## Finding a target elastic constant C12 among crystals with the fcc structure

Among 9 crystals with the fcc structure, which one comes to an elastic constant C12 of 167 GPa, within 6 GPa? To find out, optB86b-vdW calculations are run in VASP, one crystal at a time.

Here are the mean nearest-neighbour distances of all candidates, taken from earlier calculations.

```json
[
  {"candidate": "Pt", "mean nearest-neighbour distance (Å)": 2.792},
  {"candidate": "Au", "mean nearest-neighbour distance (Å)": 2.914},
  {"candidate": "Ag", "mean nearest-neighbour distance (Å)": 2.891},
  {"candidate": "Cu", "mean nearest-neighbour distance (Å)": 2.545},
  {"candidate": "Ni", "mean nearest-neighbour distance (Å)": 2.466},
  {"candidate": "In", "mean nearest-neighbour distance (Å)": 3.349},
  {"candidate": "Ru", "mean nearest-neighbour distance (Å)": 2.680},
  {"candidate": "Ti", "mean nearest-neighbour distance (Å)": 2.880},
  {"candidate": "Pd", "mean nearest-neighbour distance (Å)": 2.761}
]
```

The choice is guided by a trend seen earlier for crystals with the fcc structure. Those with a larger mean nearest-neighbour distance mostly show a lower elastic constant C12. Candidate 1 is Ag. The calculation gives 96 GPa. The result is too low. We move to a crystal with a smaller mean nearest-neighbour distance, Cu (2.545 Å), which gives 132 GPa. Since the value lies below the target, we take Ni, whose mean nearest-neighbour distance is smaller at 2.466 Å. Its result is 170 GPa. This crystal is the one that was looked for, so the search stops here.